We want to find the isotropic strain at which Nb (bcc) has a pressure of −11.4 GPa, to within 0.5 GPa. The calculations use r2SCAN in the unnamed code. In this set of calculations, runs are possible at +0.5, +1, +1.5, +2, +2.5 and +3 % and nowhere in between.

We start at +3 % and get −13.1 GPa. The current value is too low. From physics, compressing the lattice raises the pressure, so the search moves on to +1.5 %. The result is −7.2 GPa.

The last two runs, joined by a straight line, point to roughly +2.57 %. We take +2.5 %, the nearest option, which gives −11.3 GPa. That is within the tolerance, so the search ends here after three runs.